**On the biaxial strain in its plane required for a prescribed effective hole mass of V2Sn3O8 (single layer)**

At which biaxial strain in its plane does the effective hole mass of V2Sn3O8 (single layer) come to 1.667 mₑ, within 0.006 mₑ? This is determined from revPBE calculations carried out in SIESTA. Only the settings 0, +1.2, +2.4 and +3.6 % are accessible to the calculations.

A first calculation at +2.4 % gives 1.601 mₑ.

This is below the target. To establish which way the value changes, a second run is made at +3.6 %, with the result 1.670 mₑ.

This value meets the target of 1.667 mₑ within the tolerance, and no further run is needed.

If the runs are interpolated, exactly 1.667 mₑ is reached at roughly +3.55 %.